Question: at which strain along [001] under uniaxial stress does the transverse strain of TiO2 (I4_1/amd) reach 0.487 %, within 0.050 %? Calculations with Buckingham in LAMMPS are used to answer it. Runs are available only at -2.4, -1.2, +1.2 and +2.4 %.

A first calculation at +1.2 % returns -0.235 %. Current result: too low. It is known that a crystal that is stretched in one direction usually shrinks across it. That points to -1.2 %, which gives 0.230 %. From the last two points, a linear estimate places the target at about -2.5 %. The run at -2.4 %, the closest setting, returns 0.454 %. The result meets the target (0.487 %) within tolerance. Search complete.